Matching a target Fermi velocity within a set of crystals that contain copper

A search is made among 10 crystals that contain copper for a Fermi velocity of 2.58 ×10⁵ m/s, within 0.30 ×10⁵ m/s. One candidate at a time is calculated, with optB88-vdW in VASP. A separate PBEsol relaxation preceded these calculations.

The mean atomic mass of each candidate is already known and is listed below.

| candidate | mean atomic mass (u) |
|---|---|
| In3Cu (I4/mmm) | 102.00 |
| CuIr (R-3m) | 127.88 |
| In3Cu (C2/m) | 102.00 |
| CuPd2Sn (P-6m2) | 98.77 |
| CoCuAg2 (P2/m) | 84.55 |
| MgCuBi (half-Heusler) | 98.94 |
| VCu2 (Immm) | 59.34 |
| NiCu3 (P-6m2) | 62.33 |
| CuPd2Sb (P-6m2) | 99.54 |
| Cu3Pt (P-6m2) | 96.43 |

Earlier results for crystals that contain copper show that those with a higher mean atomic mass mostly have a higher Fermi velocity. This was used to guide the choice.

1. A first calculation, for Cu3Pt, gives 8.65 ×10⁵ m/s.
2. To bring the result down, VCu2 is calculated next, with a lower mean atomic mass of 59.34 u. It gives 2.70 ×10⁵ m/s.

This crystal matches the target, so the search is stopped. Total: two runs.